### Thickness of a film with (110) faces needed for GaAs (zinc blende) to reach a target band gap

At which thickness of a film with (110) faces does the band gap of GaAs (zinc blende) come to 1.113 eV, within 0.040 eV? r2SCAN calculations in GPAW were used to find out. The crystal structures had been relaxed with PBE beforehand. Runs were restricted to 4.1, 8.1, 12.2 and 16.3 Å.

The starting point was 8.1 Å. The result was 1.374 eV.

The result exceeded the target, and a single run did not show which way to go. A second run at 12.2 Å gave 1.265 eV.

The result moved toward the target without reaching it. The search continued to 16.3 Å, which gave 1.126 eV.

The tolerance was met, and the search ended here.

The runs described above are listed below in the order in which they were carried out.

| thickness (Å) | band gap (eV) |
|---|---|
| 8.1 | 1.374 |
| 12.2 | 1.265 |
| 16.3 | 1.126 |